# A worked search through films that contain gallium for a given ionisation energy

The task is to find which of 13 films that contain gallium has an ionisation energy of 6.0 eV, within 0.1 eV. For this, the ionisation energy of one candidate after another is calculated with r2SCAN, using VASP. Earlier calculations have provided the band gap of all candidates. They are collected in the following table.

| candidate | crystal structure | film | band gap (eV) |
|---|---|---|---|
| Ga2BAs3(11-20) | P3m1 | 5.8 Å | 0.28 |
| AlGaIn2P4(010) | Cm | 8.1 Å | 1.67 |
| GaCuSe2(110) | I-42d | 3.9 Å | 2.31 |
| AlGaS3(001) | C2/m | 20.3 Å | 1.86 |
| GaIn2SbAs2(100) | Imm2 | 6.5 Å | 0.63 |
| Al2GaB3N6(10-10) | P31m | 8.6 Å | 3.12 |
| AlGaSbAs(11-20) | R3m | 6.3 Å | 0.36 |
| AlGa4P5(100) | Imm2 | 7.8 Å | 1.59 |
| Al2GaBi3(010) | Imm2 | 13.5 Å | 0.31 |
| AlGa4As5(11-20) | R3m | 6.0 Å | 0.55 |
| AlGa2As3(010) | Imm2 | 6.0 Å | 0.57 |
| Sr2TaGaO6(100) | I4/m | 8.3 Å | 3.54 |
| Sc4AlGaN6(010) | C2/m | 9.2 Å | 1.39 |

For films that contain gallium, the band gap and the ionisation energy have mostly risen together in earlier results: a larger band gap went with a higher ionisation energy. The next candidate is chosen on this basis. The first candidate is AlGaSbAs(11-20), for which an ionisation energy of 5.2 eV is obtained. A larger band gap should bring the value up, so AlGa4P5(100) is chosen, with 1.59 eV. Its result is 5.7 eV. From the last two results, a straight line suggests a band gap of about 2.33 eV. The candidate closest to this is GaCuSe2(110), with 2.31 eV, and a value of 5.8 eV is found. The result lies below the target. For this reason Al2GaB3N6(10-10) is taken next, as its band gap is larger (3.12 eV). A value of 5.3 eV is obtained. For Al2GaB3N6(10-10), the result moved away from the target rather than towards it. It can be seen that band gap is not the only thing that matters. The search is therefore carried on. A larger band gap should bring the value up, so Sr2TaGaO6(100) is chosen, with 3.54 eV. Its result is 6.0 eV. The crystal that was sought has thus been found.